Calculations with PBEsol in GPAW 26.7.0 were used to determine the biaxial strain in the (0001) plane at which Ru6SiGe2 (P-6) attains an in-plane stress of −2.11 GPa, within 0.40 GPa. Within this study, runs can be made at -1, -0.5, +0.5 and +1 % and at no other setting.

Starting from +1 %, we obtain 3.91 GPa. At this stage the result was too high. It is known that more stretching needs more tensile stress, so +0.5 % was chosen next, giving 2.04 GPa. A straight line through the last two runs reaches the target at about −0.61 %. The nearest available setting, −0.5 %, gives −2.14 GPa. The result agrees with the target of −2.11 GPa within the tolerance, so the search stopped here.